Tuning the mean nearest-neighbour distance of Zr2Ti2CN3 (R-3m) through the biaxial strain in the (0001) plane

The question was which biaxial strain in the (0001) plane brings the mean nearest-neighbour distance of Zr2Ti2CN3 (R-3m) to 2.207 Å, give or take 0.001 Å. I answered it with MACE-MPA-0 runs in MACE. Keep in mind that the settings are limited to -0.75, 0, +0.75 and +1.5 %.

I started at 0 %. That gave 2.213 Å.

The value is too high. From physics, stretching a crystal usually moves its atoms apart. So the next run uses -0.75 %. The result is 2.206 Å. This lies within the tolerance of the target. The search took two runs.